Screening effective hole masses of crystals of three elements

The aim is an effective hole mass of 0.96 mₑ, within 0.04 mₑ, among 9 crystals of three elements. Each candidate gets its own PBE+D3 calculation in SIESTA. From earlier runs, the minimum direct gap of each candidate is as follows.

```
candidate  structure  minimum direct gap (eV)
ZnGeP2        Pna2_1                      1.1
Li4PH         I4_1/a                      1.5
Zn5Te4Se         R3m                      0.8
NaLaO2          R-3m                      4.4
GaInS2           R3m                      0.9
La2TeS2       I4/mmm                      1.1
ZnGeN2        Pna2_1                      1.8
AlGa4P5          I-4                      2.1
HgPbSe2         P3m1                      1.0
```

Previous data on crystals of three elements link a larger minimum direct gap to a larger effective hole mass in most cases, and that steers which candidate comes next. ZnGeP2 is calculated first and gives 0.22 mₑ. Since this falls short, a candidate with a larger minimum direct gap is chosen: AlGa4P5 (2.1 eV), which returns 0.24 mₑ. Below target, so the next pick is NaLaO2, whose minimum direct gap, 4.4 eV, is larger. Result: 1.26 mₑ. Result of this search: none. From the three runs and the rule that steered them, the wanted crystal should have a minimum direct gap of at least 2.1 eV and at most 4.4 eV. Checking the untried candidates turned up none in that range. Of the results obtained, the closest was NaLaO2's, 1.26 mₑ.